**Selection of crystals that contain niobium by maximum zone-centre phonon frequency without LO shift**

Which of 14 crystals that contain niobium has a maximum zone-centre phonon frequency without LO shift of 597.4 cm⁻¹, within 20.0 cm⁻¹? The maximum zone-centre phonon frequency without LO shift is calculated for one candidate at a time with r2SCAN+D3(BJ) in the unnamed code.

Each candidate's mean atomic mass, known in advance, is given below.

| candidate | structure | mean atomic mass (u) |
|---|---|---|
| NbBr3O | C2/m | 69.72 |
| TaNbIn2O8 | P2 | 52.62 |
| NbSn3S8 | P-3m1 | 58.79 |
| TaNbC2 | P4/mmm | 74.47 |
| NbTe2 | R3m | 116.04 |
| Nb3VC2 | P3m1 | 58.95 |
| NbSe2 | R3m | 83.62 |
| Ba2LaNbO6 | C2/m | 60.25 |
| NaNbO3 | R-3 | 32.78 |
| ZrNb3S8 | P-3m1 | 52.20 |
| KNbO3 | P4mm | 36.00 |
| ScNbO4 | P2/c | 33.64 |
| NbBO4 | I4_1/amd | 27.95 |
| Nb3SeS5 | R3 | 57.55 |

The choice is guided by earlier results for crystals that contain niobium, in which the maximum zone-centre phonon frequency without LO shift is mostly lower where the mean atomic mass is higher.

Nb3SeS5 is taken first and gives 393.0 cm⁻¹. Since the value is too low, KNbO3 follows, with its lower mean atomic mass of 36.00 u. The result is 607.6 cm⁻¹. This crystal meets the criterion, and the search concludes after two runs.